At which thickness of a hydrogen-capped film with (311) faces does the electron affinity of Si (diamond) come to 3.809 eV, within 0.020 eV? Calculations with PBEsol, run in GPAW 26.7.0, are used to find out. All structures used here had previously been relaxed with HSE06. Runs can be carried out at 6.6, 9.8, 13.1 and 16.4 Å, and nowhere in between.

A first run at 13.1 Å yields 3.732 eV. Too low, but with only one point the direction is unclear. A second run at 9.8 Å gives 3.602 eV. That step took the value further from the target. Trying the other side, at 16.4 Å, gives 3.800 eV. This lies within the tolerance, so the search ends here.